Which of 11 crystals that contain gallium has a minimum optical phonon frequency of 38 cm⁻¹, within 6 cm⁻¹? The minimum optical phonon frequency is calculated for one candidate at a time, with PBEsol in Quantum ESPRESSO 7.5. Table of volumes per atom, one per candidate, from earlier calculations:

```
candidate           volume per atom (Å³)
Ga2InN3 (I-4m2)                    12.66
Ga2CdO4 (spinel)                   11.46
AlGaIn2Sb4 (P3m1)                  31.59
AlGa3P4 (Amm2)                     20.21
AlGaO3 (R32)                        9.10
Sc2Ga3InN6 (P-3m1)                 10.49
Sc2AlGaN4 (P3m1)                   12.48
Ga4SbAs2P (R3m)                    23.41
Ga2InCuO4 (P-6m2)                  11.77
Al5GaN6 (P31m)                     10.63
Al2GaBN4 (Pmm2)                     9.44
```

The search relies on earlier results for crystals that contain gallium. In these, the minimum optical phonon frequency is mostly lower where the volume per atom is larger.

The first candidate is Ga2CdO4. Its minimum optical phonon frequency comes out as 129 cm⁻¹. That is too high. Next comes a crystal with a larger volume per atom: Ga4SbAs2P, at 23.41 Å³. It gives 40 cm⁻¹. This is the crystal the search was for. The search ends.